At what biaxial strain in the (0001) plane does the density of Si4GeSn3 (R3m) reach 4.291 g/cm³, to within 0.010 g/cm³? We answer this with calculations using PET-MAD-S 1.6 in UPET 0.3.1. Calculations can only be run at the following settings: -1.6, -0.8, 0, +0.8 and +1.6 %.

A first run at −1.6 % yields 4.490 g/cm³.

The current value is too high, and stretching a crystal usually lowers its density. This points towards −0.8 %, where the result is 4.440 g/cm³.

From a straight line through the two most recent points, the target lies near +1.58 %. At +1.6 %, the nearest available setting, the result is 4.289 g/cm³.

That is within the tolerance, so the search finishes after three runs.